Among 12 films that contain selenium, we looked for one with an electron affinity of 3.7 eV, allowing 0.1 eV, and evaluated the candidates one by one with PBE in VASP. Each structure was first relaxed with PBEsol, and these calculations started from the result.

From earlier calculations, the candidates have the following values of band gap.

| candidate | crystal structure | film | band gap (eV) |
|---|---|---|---|
| Ge2SnSe3(11-20) | P3m1 | 6.0 Å | 0.4 |
| Ga2Se3(010) | Cc | 17.5 Å | 1.3 |
| SnPbSeS(11-20) | R3m | 4.2 Å | 1.3 |
| Cd2HgTe2Se(11-20) | P3m1 | 6.7 Å | 1.2 |
| CdPbTeSe(11-20) | R3m | 4.3 Å | 1.5 |
| Hg5Te3Se2(110) | – | 12 Å, Se at the surface | 0.2 |
| SnPb4Se5(010) | R-3m | 8.6 Å | 0.8 |
| Ge3Sn3Te3SeS2(010) | Cm | 18.6 Å | 0.5 |
| SnPbTeSe(11-20) | R3m | 8.8 Å | 0.7 |
| ZnCdSe2(010) | Cm | 8.3 Å | 1.8 |
| SnSeS(110) | Imma | 8.0 Å | 0.7 |
| Pb4TeSe2S(100) | C2/m | 21.3 Å | 0.6 |

Since films that contain selenium with a larger band gap have mostly shown a smaller electron affinity in earlier results, the candidates are chosen with this in mind. We started with Ge3Sn3Te3SeS2(010), which gives 4.0 eV. The result exceeds the target, so the next choice was SnPb4Se5(010), with its larger band gap of 0.8 eV. It gives 3.7 eV. This lies within the tolerance around the target of 3.7 eV, so this crystal is the one sought, found after two runs.